This search covers 10 crystals that contain bismuth. The goal is a band gap of 0.52 eV within 0.05 eV, and we calculate candidates one at a time using r2SCAN+D3(BJ) in VASP 6.6.1. Earlier calculations give the formation energy of each candidate, listed below.

| candidate | formation energy (eV/atom) |
|---|---|
| AgBiSCl2 (Cmcm) | -0.797 |
| Bi4Te3SeS2 (Cm) | -0.379 |
| TaBiP2Cl2 (P-6m2) | 0.087 |
| CuBiTeCl2 (Cmcm) | -0.602 |
| BiSb3Te3S3 (Cm) | -0.275 |
| In2BiSbTe6 (Pm) | -0.290 |
| BiI (CsCl type) | 0.137 |
| Bi3Sb3Se4S2 (P3m1) | -0.247 |
| SrBi2S6 (P-31m) | -0.457 |
| GaBiTeSe2 (P3m1) | -0.345 |

Earlier results for crystals that contain bismuth show that those with a higher formation energy mostly have a smaller band gap, which helps choose where to look next.

First up is Bi3Sb3Se4S2, with a band gap of 0.00 eV. Below the target. CuBiTeCl2 has a lower formation energy, -0.602 eV/atom, and gives 1.35 eV. The linear estimate from the last two results is a formation energy of about -0.384 eV/atom. We take Bi4Te3SeS2, at -0.379 eV/atom the nearest one left, and get 0.54 eV. That meets the target: Bi4Te3SeS2 gives 0.54 eV, close enough to 0.52 eV. This took three runs.